## Searching crystals of space group R-3m that contain niobium for a target density of states near the Fermi level

Among 15 crystals of space group R-3m that contain niobium, we look for one whose density of states near the Fermi level equals 1.53 states/eV per atom to within 0.05 states/eV per atom. The density of states near the Fermi level is calculated with PBE in FLEUR MaX-R8.1, one candidate after another.

For each candidate the mean atomic mass is already known, as the following table shows.

```
candidate   mean atomic mass (u)
ScNb                       68.93
Nb2Cu3Ag                   80.72
Nb2CO                      53.46
Ti3NbC4                    35.57
HfNbN2                     74.85
ZrNb                       92.06
TaNb4C5                    61.26
NbWC2                      75.19
Zr2Nb3N5                   53.12
HfTa2Nb2C5                 78.63
ZrNbC2                     52.04
TiNbC2                     41.20
Nb2AgRu3                   99.48
Hf3Nb2N5                   79.13
TiNb3N4                    47.83
```

For crystals of space group R-3m that contain niobium, earlier results suggest that the mean atomic mass and the density of states near the Fermi level tend to rise together: a higher mean atomic mass mostly comes with a higher density of states near the Fermi level. This helps us choose among the candidates.

1. For the first candidate, HfNbN2, the density of states near the Fermi level comes to 0.34 states/eV per atom.
2. Since the value is too low, the search turns to a higher mean atomic mass, choosing Nb2AgRu3 (99.48 u). It gives 1.63 states/eV per atom.
3. If we draw a straight line through the last two results, the target falls at a mean atomic mass of roughly 97.57 u. The closest remaining candidate is ZrNb, at 92.06 u, which yields 1.53 states/eV per atom.

Since this is within the tolerance of the target, this crystal is the one we were looking for.